I looked for the biaxial strain in the (001) plane at which the mean nearest-neighbour distance of PaYO4 (I4_1/amd) comes to 2.3299 Å, within 0.0020 Å, using r2SCAN in the unnamed code. Runs are possible only at 0, +1.5, +3 and +4.5 %.

Run one, at 0 %: 2.3019 Å. The value so far is too low. Since stretching a crystal usually moves its atoms apart, the next run was +1.5 %, which gave 2.3164 Å. The linear estimate from the last two runs is about +2.9 %. The closest setting available is +3 %, giving 2.3312 Å. That is within the tolerance of the target, so the search ends here.